Finding the pressure that gives Ba2CuSe3 (P-6) the right mean nearest-neighbour distance

This search looks for the pressure that brings the mean nearest-neighbour distance of Ba2CuSe3 (P-6) to 2.560 Å, to within 0.004 Å, using PET-MAD-S 1.6 in UPET. Runs are available at 0, 1.5, 3 and 4.5 GPa and at no other settings.

At 0 GPa, the opening run comes out at 2.595 Å. So far the result is too high. Physics offers a guide here: pressure usually brings the atoms closer together. Following that hint, the next run uses 1.5 GPa and yields 2.562 Å. This is within the tolerance of the target value, so no further runs are needed.